Using RPBE in SIESTA, we search for the strain along [110] under uniaxial stress at which Ba2ZrO4 (I4/mmm) has a minimum direct gap of 3.17 eV, to within 0.01 eV. Prior to these calculations, the structures were relaxed with PBE. Calculations are available only at -3, -1.5, 0, +1.5 and +3 %.

Starting at 0 %, we obtain 3.21 eV. This is above the target, and a single run does not show which way to move, so a second run is made at -1.5 %. It gives 3.26 eV. The linear estimate from the last two runs places the target near +1.2 %. We run at +1.5 %, the closest available setting, and obtain 3.17 eV. This result lies within the tolerance, which ends the search after three runs.